Using PySCF with HSE06, minimum direct gap is calculated candidate by candidate to find which of 12 crystals of two elements reaches 4.95 eV within 0.20 eV. Crystal structures were relaxed beforehand with LDA.

The mean atomic mass of each candidate is already known and listed below.

```
candidate,mean atomic mass (u)
PbTe (rock salt),167.40
LiF (wurtzite),12.97
SiGe (zinc blende),50.36
SiS2 (I-42d),30.74
InP (zinc blende),72.90
Si3Sn (R-3m),50.74
CO2 (Fd-3m),14.67
GeTe (R3m),100.11
Cu2Se (Pn-3m),68.69
InAs (wurtzite),94.87
AlAs (zinc blende),50.95
InSb (zinc blende),118.29
```

Guided by earlier results for crystals of two elements, in which a higher mean atomic mass mostly accompanies a smaller minimum direct gap, the search picks candidates accordingly.

We begin with Cu2Se, obtaining 2.52 eV.

Since the value is too low, CO2 is tried next, having a lower mean atomic mass of 14.67 u. It yields 6.62 eV.

A straight line through the last two results puts the target at a mean atomic mass of about 36.67 u. Closest among those left is SiS2 (30.74 u), which gives 3.88 eV.

Combining the completed calculations with the search criterion places the mean atomic mass of the sought crystal between 14.67 u and 30.74 u. None of the untested candidates lies within this window. Among the crystals computed so far, SiS2 came closest, with 3.88 eV.